This search determines the biaxial strain in the (0001) plane that brings the density of GaInP2 (P3m1) to 4.35 g/cm³, within 0.01 g/cm³. Calculations use PET-OMat-S and are performed in UPET. Runs are available only at the following settings: -1.6, -0.8, 0, +0.8 and +1.6 %.

Run 1, at 0 %: 4.33 g/cm³.

As stretching a crystal usually lowers its density, a value that is too low indicates on which side to continue. The next run uses -0.8 % and yields 4.38 g/cm³.

No available setting meets the tolerance. The target of 4.35 g/cm³ falls between the results for -0.8 % and 0 %, which are adjacent settings. Closest result: 4.33 g/cm³, with 0 %. A straight line between the two results gives the target at approximately -0.32 %.